Calculations with MACE-MPA-0 in MACE were run for MgZnO2 (Pm) to find the share of Mg replaced by Cd giving a formation energy of -1.5291 eV/atom, within 0.0400 eV/atom. Calculations were possible only at 0, 33.3, 66.7 and 100 %, so the search was restricted to these settings.

Starting at 100 %, the calculation returned -1.2495 eV/atom.

The first result, obtained at the end of the available range, was too high. Only one direction was left to search, and 33.3 % was tried next. It gave -1.8183 eV/atom.

The last two runs, joined by a straight line, pointed to about 67 %. The next run was therefore made at 66.7 %, the nearest available setting, and gave -1.5020 eV/atom.

This was close enough to the target, and we stopped the search at that point.

For reference, the runs described above are given below in the order in which they were performed.

```
share replaced (%)	formation energy (eV/atom)
100	-1.2495
33.3	-1.8183
66.7	-1.5020
```